Among 12 crystals of two elements, the one with a transverse speed of sound of 4.501 km/s, within 0.100 km/s, is sought. The transverse speed of sound is calculated with r2SCAN+rVV10 in the unnamed plane-wave code for one candidate at a time. Known values of the mean atomic mass for the candidates are collected in the table below.

| candidate | structure | mean atomic mass (u) |
|---|---|---|
| SiGe3 | P-4m2 | 61 |
| ZnO | wurtzite | 41 |
| NbIr3 | Cu3Au type | 167 |
| GeTe | R3m | 100 |
| TaSe2 | Pa-3 | 113 |
| Al2S3 | R-3c | 30 |
| BP | zinc blende | 21 |
| SrO2 | I4/mmm | 40 |
| AlRu | CsCl type | 64 |
| FeCo3 | Cu3Au type | 58 |
| CaPd5 | P6/mmm | 95 |
| Co3W | Cu3Au type | 90 |

Earlier results for crystals of two elements show that those with a higher mean atomic mass mostly have a lower transverse speed of sound. This is used to guide the choice of candidates.

The calculation of ZnO is carried out first and gives 2.638 km/s. The last result falls short of the target. A candidate with a lower mean atomic mass is therefore calculated: Al2S3 (30 u), which yields 4.559 km/s. This crystal is therefore accepted as the one looked for, and the search is concluded.